# Screening crystals of space group Immm by minimum direct gap

Here 8 crystals of space group Immm are searched for a minimum direct gap of 0.9 eV, within 0.1 eV, with one candidate at a time calculated by r2SCAN+rVV10 in the unnamed code. Earlier calculations provide the formation energy for every candidate, as collected in the following table.

```
candidate,formation energy (eV/atom)
Rb2NiTe2,-0.789
Sc4AlN5,-2.046
Sc4InN5,-1.797
Pb3SeS2,-0.710
Pb3Se2S,-0.694
YSc4N5,-2.183
Mg2ZnO3,-2.549
Sc4GaN5,-1.835
```

Since earlier results for crystals of space group Immm show a higher formation energy mostly going with a smaller minimum direct gap, the candidates are chosen accordingly.

The search starts with Pb3Se2S, which gives 0.6 eV.

Next, because the value is too low, comes Pb3SeS2, whose formation energy of -0.710 eV/atom is lower. Its result is 0.6 eV.

Too low a result calls for a lower formation energy, and Rb2NiTe2, with -0.789 eV/atom, gives 1.0 eV.

Since this is within the tolerance of the target value, this crystal is the one that was looked for, found after three runs.